### TaNbMo2As4 (Pm): biaxial strain in the (001) plane required for a given volume per atom

At which biaxial strain in the (001) plane does the volume per atom of TaNbMo2As4 (Pm) come to 16.83 Å³, within 0.03 Å³? This is determined by calculations with PBE in VASP 6.6.1. Runs can only be made at the following settings: -3.6, -2.4, -1.2 and 0 %.

A first run at 0 % gives a value of 17.25 Å³.

The result so far is too high, and stretching a crystal usually gives it more volume. On that basis the search continues with −1.2 %, which returns 17.04 Å³.

A straight line through the two latest points meets the target near −2.4 %, so −2.4 % is chosen. Result: 16.83 Å³.

The search ends here, since the result is close enough to the target. Total: three runs.

The table below lists all runs described above, in the order in which they were made.

<table>
<tr><th>strain (%)</th><th>volume per atom (Å³)</th></tr>
<tr><td>0</td><td>17.25</td></tr>
<tr><td>−1.2</td><td>17.04</td></tr>
<tr><td>−2.4</td><td>16.83</td></tr>
</table>